Adjusting the pressure until HfSnSO2 (P4/mmm) has the required volume per atom

Goal: find the pressure at which HfSnSO2 (P4/mmm) has a volume per atom of 16.84 Å³ (±0.04 Å³). All runs used PBEsol in VASP. Runs are only available at 0, 2, 4 and 6 GPa.

Starting at 2 GPa: 16.58 Å³.

Pressure lowers the volume per atom. With the current value too low, that points to 0 GPa, and the run there gives 16.84 Å³. Close enough to 16.84 Å³, so that ends the search after two runs.